Which of 9 crystals with the antifluorite structure has a maximum zone-centre phonon frequency without LO shift of 358.4 cm⁻¹, within 7.0 cm⁻¹? Candidates are calculated one at a time, using optB86b-vdW in VASP. Earlier calculations supply the mean nearest-neighbour distance for each candidate. The table below gives them.

```
candidate,mean nearest-neighbour distance (Å)
In2Sn,3.11
Co2P,2.22
Pd2Si,2.47
Ru2P,2.39
Mg2Sn,2.94
Ir2P,2.42
Li2Sn,2.84
Pt2Si,2.48
Ni2Si,2.29
```

Among crystals with the antifluorite structure, a larger mean nearest-neighbour distance mostly goes with a lower maximum zone-centre phonon frequency without LO shift. Earlier results show this. The choice of candidate follows it.

Candidate one is Ir2P. Result: 321.5 cm⁻¹.

Too low. Co2P, with a smaller mean nearest-neighbour distance of 2.22 Å, comes next. It yields 409.3 cm⁻¹.

The linear estimate calls for a mean nearest-neighbour distance near 2.34 Å. The closest remaining candidate is Ni2Si, with 2.29 Å. The result is 393.2 cm⁻¹.

The result exceeds the target. So the search moves to a larger mean nearest-neighbour distance, picking Ru2P (2.39 Å). The result is 361.1 cm⁻¹.

This crystal fits the requirement. No further candidates are needed.